# Locating a crystal with a set effective hole mass among crystals of space group R3m that contain selenium

Sought: one of 9 crystals of space group R3m that contain selenium with an effective hole mass of 0.8 mₑ, within 0.1 mₑ. Candidates are calculated one at a time with rev-vdW-DF2 in VASP 6.6.1.

Earlier calculations give the minimum direct gap for each candidate, as follows.

```
candidate   minimum direct gap (eV)
BiSbTeSe2                       0.3
GeBi2Se4                        0.4
GaIn3Se2S2                      0.3
ScSbSe3                         0.8
MgPbSe2                         1.8
ZnSnSe2                         0.8
Zn4SnTeSe4                      0.7
WMoSeS3                         1.1
Ga2SeS                          1.0
```

Earlier results for crystals of space group R3m that contain selenium show that a larger minimum direct gap mostly goes with a larger effective hole mass. This guides the choice of candidates. The search starts with ScSbSe3, which gives 0.6 mₑ. The value falls short of the target, so the next candidate has a larger minimum direct gap. WMoSeS3, at 1.1 eV, gives 0.8 mₑ. That is close enough to the target, and this crystal is the one looked for.